This section determines the share of N replaced by P at which MgBe2N2 (P-3m1) attains a lattice parameter c of 5.08 Å, within 0.06 Å, using PET-OMAD-S calculations carried out in UPET. Calculations are available at 0, 25, 50, 75 and 100 % and at no other settings.

The search opens with a run at 100 %, which gives 6.18 Å. Too high a value from the first run, made at the end of the available range, leaves only one direction open. The next run therefore uses 50 % and gives 5.68 Å.

Moving the same way as before, but further, the next run at 0 % gives 5.07 Å. Since this falls within the tolerance, the search is complete. Between the calculated points, interpolation gives about 0.8 % as the setting for exactly 5.08 Å.